The question is at which strain along [0001] under uniaxial stress the minimum optical phonon frequency of NbN (WC type) reaches 514 cm⁻¹, within 1 cm⁻¹. I approached it with PBE calculations in CP2K. The available settings are limited to -1, -0.5, 0, +0.5 and +1 %, so the answer has to be taken from among these.

At +0.5 %, the calculation gives 506 cm⁻¹.
Because the result is too low and the trend is not yet known, I ran a second calculation at +1 %. The result was 503 cm⁻¹.
A straight line through the last two runs reaches the target at about −0.83 %. The nearest available setting is −1 %, which gave 517 cm⁻¹.
Linearly, the target would be reached at about −0.57 %. The nearest setting available is −0.5 %, and it yields 514 cm⁻¹.
That is close enough to the target of 514 cm⁻¹, and the search concludes after four runs.